Tuning the shear modulus of AlGa2As2P (Pm) by adjusting the share of Ga replaced by In

The question here is at which share of Ga replaced by In the shear modulus of AlGa2As2P (Pm) reaches 31 GPa, within 1 GPa. We answer it with PET-MAD-S 1.6 calculations in UPET. The calculations are restricted to the following settings: 0, 25, 50, 75 and 100 %.

A first calculation at 25 % gives a value of 40 GPa. The value is above the target. Since one run alone does not indicate the direction, we try 0 %, which gives 43 GPa. From a straight line through the latest two values, the target falls at roughly 100 %. Running the nearest setting, 100 %, gives 31 GPa. This is within the tolerance, and the search ends with three runs in total.